To identify which of 9 crystals of space group P4mm reaches a bulk modulus of 167.53 GPa within 5.00 GPa, the bulk modulus is calculated candidate by candidate with PET-OMat-S as implemented in UPET 0.3.1. The mean nearest-neighbour distance of each candidate, known from earlier calculations, is listed in the following table.

```
candidate     mean nearest-neighbour distance (Å)
Co2NiCu4Pt                                   2.52
LaCeCo2Si2                                   2.55
Al3NiCuIr                                    2.55
Al7Co2Cu3Ru2                                 2.53
Cd3CoNi3Ag                                   2.61
Cs2Li2Br3Cl                                  2.80
FeCo2Pd                                      2.50
SrCaAl7Ge                                    2.77
NbRu2Mo                                      2.60
```

For crystals of space group P4mm, it is known from earlier results that the bulk modulus is mostly lower where the mean nearest-neighbour distance is larger. This relation served as a guide in the search.

Calculation of Cs2Li2Br3Cl as the first candidate yields 14.19 GPa.

This result is too low, so a crystal with a smaller mean nearest-neighbour distance is taken next: LaCeCo2Si2, with a mean nearest-neighbour distance of 2.55 Å. It gives 77.09 GPa.

To raise the result, a crystal with a smaller mean nearest-neighbour distance is selected: FeCo2Pd (2.50 Å). Its calculation yields 166.12 GPa.

This crystal meets the target within the tolerance and is thus the one being looked for.